**Search over biaxial strain in the (010) plane for the volume per atom of MgZnO2 (Cm)**

The question was at which biaxial strain in the (010) plane the volume per atom of MgZnO2 (Cm) reached 11.841 Å³, within 0.010 Å³. It was answered with rigid-ion Morse calculations in LAMMPS. Runs were available for -1, 0, +1 and +2 %, and only for these.

The first run, at +1 %, gave 11.941 Å³. It is known that stretching a crystal usually gives it more volume. With the value too high, -1 % was chosen next and gave 11.761 Å³.

The straight line through the last two points crossed the target at about -0.1 %. At 0 %, the nearest setting, the result was 11.845 Å³. This was within the tolerance, and the search ended after three runs.